### On the share of Sb replaced by As required for a prescribed Poisson's ratio of Al3GaSb4 (P-43m)

The aim is to identify the share of Sb replaced by As for which Al3GaSb4 (P-43m) exhibits a Poisson's ratio of 0.2529 within 0.0009. The calculations employ PET-MAD-S 1.6 as implemented in UPET 0.3.1. Calculations could be carried out only at 0, 25, 50, 75 and 100 %.

We begin at 0 %, which gives 0.2769.
A result that is too high at the outermost setting leaves only one direction open. The subsequent run therefore used 50 %, for which the value was 0.2591.
A linear estimate from the last two runs gives about 67 %. The nearest setting that can be used is 75 %, yielding 0.2533.
With this result inside the tolerance, the search is complete after three runs in total.